For Hf4TiCN4 (R3m), the question was at which biaxial strain in the (0001) plane its mean nearest-neighbour distance would equal 2.212 Å, to within 0.003 Å. Runs with PBEsol in VASP were made to answer it. The calculations were restricted to the settings -4.5, -3, -1.5 and 0 %, and no other values were accessible.

The first value obtained, at 0 %, was 2.220 Å. Because stretching a crystal usually moves its atoms apart, and the value obtained so far was too high, the appropriate next setting was -3 %. It gave 2.193 Å. A straight line through the last two runs reached the target at about -0.9 %. The nearest available setting was -1.5 %, which gave 2.207 Å. The target of 2.212 Å lay between the results for -1.5 % and 0 %, which were neighbouring settings, but neither result was within the tolerance. The closer of the two was -1.5 %, with 2.207 Å. A straight line between the two results reached the target at about -0.9 %.